This entry records the search for the strain along a shortest lattice vector under uniaxial stress at which the mean nearest-neighbour distance of GeSb2Te2Se2 (single layer) reaches 2.8348 Å, within 0.0005 Å. Each run is a PBEsol calculation performed in GPAW 26.7.0. Calculations are available only at the following settings: 0, +0.75, +1.5 and +2.25 %.

The first run, at +2.25 %, gives 2.8276 Å.

At the extreme setting used first, the value was too low. This leaves only the settings on one side to be tried. The run at +0.75 % gives 2.8347 Å.

This value meets the target of 2.8348 Å within the tolerance, which concludes the search.